## Finding the biaxial strain in the (100) plane that gives AlCuTe2 (I-42d) a desired volume per atom

For AlCuTe2 (I-42d), the biaxial strain in the (100) plane is sought at which its volume per atom comes to 27.419 Å³, within 0.070 Å³, by means of r2SCAN calculations performed with the unnamed plane-wave code. Calculations are available only at -3, -1.5, 0, +1.5 and +3 %, so the answer can be given only in terms of these settings.

A first calculation at +1.5 % gives a value of 27.752 Å³.

It is established that stretching a crystal usually gives it more volume. As the value found up to this point is too high, the search continued at 0 %, where the calculation gave 27.395 Å³.

No further calculation is required, as this result already lies within the tolerance.

By interpolation between the runs, a value of exactly 27.419 Å³ corresponds to a setting of about +0.10 %.